For HfWO4 (P4/mmm), the biaxial strain in the (110) plane yielding a mean nearest-neighbour distance of 2.1545 Å to within 0.0020 Å is sought. PET-MAD-S 1.6 calculations with UPET 0.3.1 are used for this purpose. The search was confined to the discrete settings 0, +1, +2 and +3 %.

At 0 %, a value of 2.1426 Å is obtained.

+1 % was tried next, because the value so far was too low and stretching a crystal usually moves its atoms apart. It gave 2.1536 Å.

The result falls within the tolerance, and the search was terminated at this point.